To find a crystal with a minimum direct gap of 1.174 eV, within 0.030 eV, among 9 sheets that contain phosphorus, we calculate the minimum direct gap of the candidates one by one, with rVV10 in the unnamed plane-wave code. From earlier calculations we already know the mean nearest-neighbour distance of every candidate. They are collected here.

```
candidate          form  mean nearest-neighbour distance (Å)
Sn2AsPCl2  single layer                                2.444
AgBP2S6        2 layers                                2.058
GaAsP2Se6  single layer                                2.384
BP             3 layers                                1.858
Ge3As2P    single layer                                2.439
SiP            2 layers                                2.291
Cd2AsPSe6      2 layers                                2.412
AlB3P4     single layer                                1.938
MgPSe3         3 layers                                2.345
```

Earlier results for sheets that contain phosphorus show that those with a larger mean nearest-neighbour distance mostly have a larger minimum direct gap, and this guides the choice.

We start with SiP, which gives 1.417 eV. Since the value is too high, we pick a candidate with a smaller mean nearest-neighbour distance. That is AlB3P4, at 1.938 Å, which yields 0.599 eV. We are below the target, so we move to a larger mean nearest-neighbour distance and take AgBP2S6 (2.058 Å). The result is 1.160 eV. The calculation for AgBP2S6 gives 1.160 eV, close enough to 1.174 eV, and we stop after three runs.